I want to find, among 15 crystals that contain germanium, one with a Young's modulus of 74.75 GPa, within 5.00 GPa. I compute the candidates one after another with MACE-MPA-0 in MACE. From earlier calculations I already have the volume per atom for every candidate:

```
candidate             volume per atom (Å³)
Si14GePb (P-42m)                      21.7
TiTaGe2 (Pmm2)                        16.4
Ge3Sn (P-6m2)                         26.2
CdGeAs2 (I-42d)                       26.3
NaAgGeO3 (Pmm2)                       14.9
Pd5Si3Ge2 (C2/m)                      16.1
Cu4Hg2GeSnTe8 (Amm2)                  30.6
Si7Ge3C4 (Imm2)                       14.2
Mn3FeGe4 (R3)                         13.4
Ta3Si2Ge4 (C2)                        15.5
Si6GeSn (R3m)                         22.4
Ge3Sn2Pb3 (P3m1)                      33.2
Si5Ge6Sn (Cm)                         22.8
SiGe (NiAs type)                      18.4
Si4Ge3Sn3PbC5 (Pm)                    17.5
```

In earlier results for crystals that contain germanium, the ones with a larger volume per atom have mostly shown a lower Young's modulus. This guides which candidate I try next.

1. I start with TiTaGe2. Its Young's modulus comes out as 121.70 GPa.
2. The value is above the target. I move to Si14GePb, whose volume per atom is larger (21.7 Å³), and obtain 102.26 GPa.
3. Drawing a straight line through the last two results gives a volume per atom of about 29.2 Å³ for the target. Of those left, Cu4Hg2GeSnTe8 is closest, at 30.6 Å³. The result is 42.11 GPa.
4. From a straight line through the previous two points, I expect the target at a volume per atom of roughly 25.8 Å³. I calculate Ge3Sn (26.2 Å³), the nearest one left, and obtain 72.74 GPa.

This is the crystal sought. The search is complete.